Using PBEsol in Quantum ESPRESSO 7.5, I searched for the strain along [1-100] under uniaxial stress that gives ZnCdSi2O6 (R3) a volume per atom of 9.91 Å³, within 0.01 Å³. Runs were possible only at 0, +1, +2 and +3 %, so the answer is limited to these settings.

My first run is at +1 % and yields 9.83 Å³. Because stretching a crystal usually gives it more volume and the current value is too low, the next setting to try is +2 %. It gives 9.87 Å³. A linear estimate gives about +3.0 %. The nearest setting to that is +3 %, where the result is 9.91 Å³. This is within the tolerance, so I stopped after three runs.